The aim is to find, among 17 crystals that contain phosphorus, one with a shear modulus of 54.7 GPa, give or take 4.0 GPa. Candidates are calculated one by one with PBEsol in GPAW 26.7.0. From previous calculations, the volume per atom of every candidate is known. The table lists them.

| candidate | volume per atom (Å³) |
|---|---|
| In4AsP3 (I-42m) | 25.935 |
| InCuSn2P4 (I-4) | 23.067 |
| BaPCl (Cc) | 29.707 |
| NbP (WC type) | 15.582 |
| Cd2PI (R3m) | 30.739 |
| VFeP (half-Heusler) | 12.399 |
| Y4AsPSe3 (P-6m2) | 26.431 |
| Al2InBiP2 (Cm) | 25.253 |
| Zn2Si2AsP3 (C2) | 19.369 |
| Al4SbAs2P (I-42m) | 23.681 |
| Al4SbAs2P (I-4) | 23.702 |
| Ga2AsP (P-4m2) | 21.777 |
| Lu2VPO8 (I-4m2) | 12.105 |
| Li3P (Fm-3m) | 13.064 |
| In4AsP3 (Cm) | 25.925 |
| Cd2SiGeP4 (I-4) | 21.539 |
| CsCdP (P4/nmm) | 28.638 |

For crystals that contain phosphorus, earlier data suggest the volume per atom and the shear modulus mostly move in opposite directions: a larger volume per atom usually means a lower shear modulus. This steers the search.

First up is VFeP, which gives 117.5 GPa. Above target. Next is Al4SbAs2P (I-4), chosen for its larger volume per atom (23.702 Å³), and it gives 37.5 GPa. A straight line through the last two results puts the target at a volume per atom of about 21.272 Å³. Of the crystals left, Cd2SiGeP4 comes nearest, at 21.539 Å³, and gives 38.8 GPa. That is too low, so a crystal with a smaller volume per atom is next: Zn2Si2AsP3, whose volume per atom is 19.369 Å³. It gives 52.2 GPa. This crystal meets the target, so the search is done.